### Target elastic constant C11 within crystals that contain molybdenum

The question is which of 11 crystals that contain molybdenum has an elastic constant C11 of 485.22 GPa, within 10.00 GPa. The elastic constant C11 is calculated for one candidate at a time with PET-OMat-S in UPET. The table below lists one value per candidate. That value is the volume per atom, taken from earlier calculations.

| candidate | volume per atom (Å³) |
|---|---|
| Cd6Mo (Fm-3m) | 22.115 |
| CrW2MoN4 (P3m1) | 9.821 |
| CoCuAgMo (F-43m) | 13.781 |
| Pt2WMo5 (P-4m2) | 15.716 |
| Mo3Te (Fm-3m) | 16.876 |
| ScTaMo4 (F-43m) | 17.602 |
| TiMoN2 (P-3m1) | 9.917 |
| Co8NiMo (P3m1) | 11.377 |
| TiTaIrMo (F-43m) | 15.893 |
| CoMoSi (half-Heusler) | 14.215 |
| CoRu3Mo3 (R3m) | 14.257 |

Earlier results for crystals that contain molybdenum show a trend. Those with a larger volume per atom mostly have a lower elastic constant C11. This guides the choice of candidate.

The search starts with ScTaMo4. The result is 261.32 GPa. The target is higher. Hence Co8NiMo is tried, whose volume per atom is smaller at 11.377 Å³. Its value is 299.83 GPa. A result that is too low calls for a smaller volume per atom. The candidate CrW2MoN4 has 9.821 Å³. It yields 531.51 GPa. If the last two results are joined by a straight line, the target corresponds to a volume per atom of roughly 10.132 Å³. Among those not yet calculated, TiMoN2 (9.917 Å³) is nearest, and the result is 478.50 GPa. With this result the search is complete after four runs. This crystal is the answer.